**Search over biaxial strain in the (001) plane for a target band gap in HfSnTe4 (I-4)**

The biaxial strain in the (001) plane is sought at which HfSnTe4 (I-4) has a band gap of 0.222 eV (tolerance 0.004 eV). Runs are done with PBEsol in SIESTA 5.4.2. Relaxation of the structures had been done separately with PBE. The search is confined to -2.4, -1.2, 0, +1.2 and +2.4 %, since runs are possible at these settings only.

Starting at +1.2 %, the result is 0.267 eV.

The result lies above the target. A second run at 0 % is made to find the direction and yields 0.247 eV.

Fitting a straight line to the last two results puts the target near −1.5 %. A run at −1.2 %, the nearest available setting, yields 0.224 eV.

That meets the target of 0.222 eV within the set tolerance, so no further runs are needed.